### Locating a required band gap among crystals that contain lutetium

Among 12 crystals that contain lutetium, we seek a band gap of 7.3 eV, within 0.2 eV. Each trial is one r2SCAN calculation in GPAW. Start from mean nearest-neighbour distance, known for each candidate from earlier calculations.

\begin{tabular}{lrr}
\hline
candidate & structure & mean nearest-neighbour distance (Å) \\
\hline
LuYMgOs & F-43m & 3.02 \\
BaNa3LuSe4 & P-43m & 2.83 \\
LuSc3N & Pm-3m & 2.50 \\
LuScSi2O7 & C2 & 1.73 \\
LuNiSb & half-Heusler & 2.69 \\
LuYCuOs & F-43m & 2.93 \\
LuYO3 & P3m1 & 2.24 \\
LuAl8Cu4 & I4/mmm & 2.61 \\
LuYAgOs & F-43m & 2.99 \\
LuYSi2O7 & C2 & 1.74 \\
LuScAl2O6 & P2\_1/c & 1.85 \\
LuF3 & P-3m1 & 2.21 \\
\hline
\end{tabular}

Earlier results for crystals that contain lutetium show mean nearest-neighbour distance and band gap mostly moving in opposite directions: a larger mean nearest-neighbour distance, a smaller band gap. The next candidate is chosen accordingly. Calculating BaNa3LuSe4 first yields a band gap of 2.9 eV. Too low, so the next pick has a smaller mean nearest-neighbour distance: LuF3, 2.21 Å, giving 7.2 eV. The search ends here: this crystal is the one sought, after two runs.